Crystals of four elements: selection by minimum direct gap

To identify which of 14 crystals of four elements had a minimum direct gap of 5.9 eV within 0.2 eV, the candidates were calculated individually with G0W0@PBE in VASP 6.6.1. Before these calculations, the structures were relaxed with PBEsol.

For all candidates, the mean atomic mass was available beforehand. The values are listed below.

```json
[
  {"candidate": "LiGeBO4", "structure": "I-4", "mean atomic mass (u)": 22.1},
  {"candidate": "Al2GaInP4", "structure": "P3m1", "mean atomic mass (u)": 45.3},
  {"candidate": "Mg4TeSeS2", "structure": "P3m1", "mean atomic mass (u)": 46.0},
  {"candidate": "AlInCO", "structure": "P6_3mc", "mean atomic mass (u)": 42.5},
  {"candidate": "SiGeN2O", "structure": "Cc", "mean atomic mass (u)": 28.9},
  {"candidate": "BaSrTi2O6", "structure": "Imm2", "mean atomic mass (u)": 41.7},
  {"candidate": "Sc2AlInN4", "structure": "P2/m", "mean atomic mass (u)": 36.0},
  {"candidate": "K3Li3AsP", "structure": "R3m", "mean atomic mass (u)": 30.5},
  {"candidate": "Al3InAs3P", "structure": "Cm", "mean atomic mass (u)": 56.4},
  {"candidate": "LaYH2O4", "structure": "Pm", "mean atomic mass (u)": 36.7},
  {"candidate": "BaCdFeH6", "structure": "F-43m", "mean atomic mass (u)": 34.6},
  {"candidate": "LaAl2InO6", "structure": "R32", "mean atomic mass (u)": 40.4},
  {"candidate": "AlIn2AsP2", "structure": "I-4m2", "mean atomic mass (u)": 65.6},
  {"candidate": "InTlTeSe", "structure": "Ima2", "mean atomic mass (u)": 131.4}
]
```

For crystals of four elements, previous results indicated that the mean atomic mass and the minimum direct gap mostly moved in opposite directions, those with a higher mean atomic mass having a smaller minimum direct gap. This informed the selection.

The first calculation, for BaSrTi2O6, yielded 3.6 eV.

Being too low, the result led to the choice of LiGeBO4, a crystal with a lower mean atomic mass of 22.1 u, which yielded 7.8 eV.

A straight line through the last two results put the target at a mean atomic mass of about 31.0 u. Of the candidates left, K3Li3AsP came nearest, at 30.5 u, and it gave 2.0 eV.

By a linear estimate from the two latest results, the target corresponds to a mean atomic mass of about 24.9 u. The closest remaining candidate, SiGeN2O at 28.9 u, yielded 6.0 eV.

The value agreed with the target of 5.9 eV, so this crystal was taken as the one sought.